### Finding a crystal with a chosen band gap among crystals that contain zinc

Which of 10 crystals that contain zinc has a band gap of 1.712 eV, within 0.070 eV? The band gap is calculated with LDA in VASP, one candidate at a time. Before these calculations, the structures were relaxed with PBE, which is not the method used here. Known values of the mean atomic mass for the candidates are as follows.

| candidate | structure | mean atomic mass (u) |
|---|---|---|
| MgZn5O6 | Cm | 37.3 |
| ZnCuO2 | Ima2 | 40.2 |
| ZrTiZn2O6 | C2/m | 36.6 |
| ZnSnN2 | Pca2_1 | 53.0 |
| ZnAl4Pd | I422 | 46.6 |
| ZnHg2Te3 | Imm2 | 141.6 |
| MgZnO2 | Pmn2_1 | 30.4 |
| ZnCdTeSe | R3m | 96.1 |
| Zn4GaInO7 | P6_3/mmc | 42.9 |
| SrZnSn2O6 | P4/mmm | 48.6 |

Previous calculations on crystals that contain zinc show a tendency for the band gap to be smaller when the mean atomic mass is higher, and this informs the selection. The calculation for MgZn5O6, the first candidate, gives a band gap of 1.005 eV. As the value is below the target, MgZnO2 is tried next, having a lower mean atomic mass (30.4 u). It yields 1.736 eV. The crystal therefore meets the requirement, and the search stops after two runs.